# Finding the biaxial strain in the (001) plane at which Sr2HfRuO6 (C2/m) reaches a target density of states near the Fermi level

The density of states near the Fermi level of Sr2HfRuO6 (C2/m) is to reach 0.159 states/eV per atom, within 0.006 states/eV per atom, by a suitable choice of biaxial strain in the (001) plane. Calculations with r2SCAN in VASP 6.6.1 find it. Only the settings 0, +1.5, +3 and +4.5 % can be used for runs.

Start at 0 %: the result is 0.278 states/eV per atom. Too high already at the end setting: this leaves only the settings on one side. Trying +1.5 % next gives 0.233 states/eV per atom.

The last two runs, joined by a straight line, meet the target at about +4.0 %. At +4.5 %, the nearest setting, the result is 0.160 states/eV per atom. The result meets the target 0.159 states/eV per atom within the tolerance, so no further run is needed.